## Biaxial strain in the (110) plane as a handle on the volume per atom of ReWO6 (P4/mmm)

We look for the biaxial strain in the (110) plane at which ReWO6 (P4/mmm) has a volume per atom of 13.07 Å³, within 0.05 Å³, using WC in SIESTA. We can run the calculations at -3, -1.5, 0, +1.5 and +3 %, and at no other settings.

At +3 %, the first result is 14.06 Å³. So far the result is too high, and stretching a crystal usually gives it more volume. That points to 0 % as the next setting. It gives 13.57 Å³.

A straight line through the two latest results hits the target at about -3.1 %. The closest setting is -3 %, with a result of 13.07 Å³. This meets the target of 13.07 Å³ within the tolerance, so no further runs are needed. In total the search took three runs.